Goal: find the biaxial strain in the (0001) plane at which TiNb2MoN4 (P-3m1) has a volume per atom of 10.02 Å³, within 0.01 Å³. We use PBEsol calculations in VASP 6.6.1. Values are available at -1.5, -1, -0.5 and 0 %. Other settings have no entries.

The first run, at 0 %, gives 10.18 Å³. The current value is too high. The next setting is -1 %, because stretching a crystal usually gives it more volume. The result is 10.02 Å³. This is close enough to 10.02 Å³. The search is complete.